Using VASP with TPSS, the band gap is calculated for one of 11 crystals that contain yttrium after another, until one comes within 0.200 eV of 4.129 eV. The table below lists the volume per atom of each candidate, taken from earlier calculations.

```
candidate                 volume per atom (Å³)
YScTa2O8 (P2)                            12.37
Y2ScInN4 (Pmmm)                          13.54
YScTaNbO8 (P2)                           12.39
Y4P2Se3 (P-6m2)                          27.00
Y2GaN3 (Cm)                              15.40
YSc2InN4 (R-3m)                          12.62
KYS2 (R-3m)                              26.16
Y4Hf2TiSnO14 (C2/m)                      12.74
LuYO3 (cubic perovskite)                 14.16
LiYO2 (I4_1/amd)                         12.74
Y4As2Se3 (P-6m2)                         27.79
```

For crystals that contain yttrium, earlier results point to a simple pattern: the volume per atom and the band gap tend to move in opposite directions. A larger volume per atom mostly means a smaller band gap, and the choice follows from that.

The first candidate is Y4P2Se3, and its band gap comes out as 0.000 eV. To bring the value up, a crystal with a smaller volume per atom is needed. YScTa2O8, with a volume per atom of 12.37 Å³, gives 4.236 eV. So this is the crystal in question, and the search stops after two runs.